The share of Bi replaced by Sb is varied for Bi (R-3m). The aim is a density of 8.11 g/cm³, with a tolerance of 0.20 g/cm³. The unnamed code computes each run with HSE06. The search is limited to the settings 0, 12.5, 50, 87.5 and 100 %.

At 12.5 %, the first run yields 9.24 g/cm³.
This is too high. One run does not show which way to go. A second run at 87.5 % gives 6.90 g/cm³.
A straight line through the last two runs reaches the target at about 49 %. The nearest available setting is 50 %. It gives 8.14 g/cm³.
That lies within the tolerance. The search took three runs.